### Search among crystals of two elements for a specified effective hole mass

The question is which of 9 crystals of two elements has an effective hole mass of 0.577 mₑ, within 0.040 mₑ. Candidates were calculated one after another with GLLB-SC using GPAW 26.7.0. Prior to these calculations, the structures were relaxed with PBE.

For each candidate, the minimum direct gap is known from previous calculations and is shown in the table below.

```
candidate    structure  minimum direct gap (eV)
PbSe         rock salt                      1.1
Al2O3             R-3c                      9.2
CO2           P4_12_12                     10.5
GaP           wurtzite                      2.1
B6Sb              R-3m                      3.2
AlSb          wurtzite                      1.8
AlP        zinc blende                      4.6
PbCl2           rutile                      5.3
B6As              R-3m                      3.7
```

Earlier results for crystals of two elements show that those with a larger minimum direct gap mostly have a larger effective hole mass. This relation was used to guide the choice of candidates.

First, PbCl2 was calculated, yielding an effective hole mass of 1.260 mₑ.

Too high a result led to the choice of a crystal with a smaller minimum direct gap, namely PbSe (1.1 eV), which yielded 0.165 mₑ.

According to a linear estimate, a minimum direct gap of about 2.7 eV is required. The nearest candidate left is B6Sb, at 3.2 eV, which gave 0.509 mₑ.

A straight line through the last two results indicates a minimum direct gap near 3.6 eV. Among those left, B6As (3.7 eV) is nearest and gave 0.651 mₑ.

The search for a crystal with a target of 0.577 mₑ ended without success. It was inferred from the results and from the guiding rule that the minimum direct gap of such a crystal should lie between 3.2 eV and 3.7 eV. No untried candidate was available in this range, and the closest result recorded was B6Sb's, at 0.509 mₑ.